The task: find the biaxial strain in the (0001) plane that gives Li4PCl (R-3m) a minimum direct gap of 0.553 eV, within 0.005 eV. We use vdW-DF-cx in SIESTA. Only the settings -4.5, -3, -1.5 and 0 % are available for a run, and the search stays within them.

The first run, at -3 %, gives 0.604 eV. This is too high, and a single run does not show which way to go. A second run at -1.5 % gives 0.637 eV. Drawing a straight line through the last two results, we expect the target at about -5.3 %. The closest setting we can use is -4.5 %, which yields 0.556 eV. This lies within the tolerance, so the search stops after three runs.